The goal is a volume per atom of 30.977 Å³ for HgZnTe2 (P3m1), within 0.010 Å³. We vary the strain along [0001] under uniaxial stress and calculate with Stillinger-Weber in LAMMPS 22 Jul 2025. Calculations are available only at 0, +0.5, +1 and +1.5 %.

The first run, at +0.5 %, gives 30.950 Å³. So far the value is too low. The next setting is +1 %, chosen because stretching a crystal usually gives it more volume. It gives 31.017 Å³. Results for +0.5 % and +1 % enclose the target of 30.977 Å³. These settings are neighbours, and both miss the tolerance. The best result is 30.950 Å³, for +0.5 %. Interpolating linearly gives an estimate of about +0.70 %.